The aim is to identify which of 11 crystals of space group Cm has an effective electron mass of 0.698 mₑ, to within 0.020 mₑ. The effective electron mass is calculated with r2SCAN in VASP, one candidate at a time. Earlier calculations provide the band gap for every candidate. These values are collected below.

```
candidate    band gap (eV)
Mg2Zn5CdO8           1.327
Lu2AlGaO6            3.841
ZrHfGe2O8            4.251
Zn2Cd3HgSe6          0.791
BaSrHfTiO6           2.936
CdHgPbTe2Se          0.891
ZrHfSN2              1.283
ScAl2InS6            1.783
Zn3CdO4              0.751
Al2Ga2InN5           2.109
AlGa2As3             1.244
```

The choice of candidates draws on earlier results for crystals of space group Cm, which indicate that a larger band gap mostly goes together with a larger effective electron mass.

Starting with ScAl2InS6, the calculated effective electron mass is 0.459 mₑ.

This value is too low, so a crystal with a larger band gap is considered next: BaSrHfTiO6, whose band gap is 2.936 eV. It gives 0.692 mₑ.

The result matches the target of 0.698 mₑ within the tolerance, so this crystal is identified as the one sought.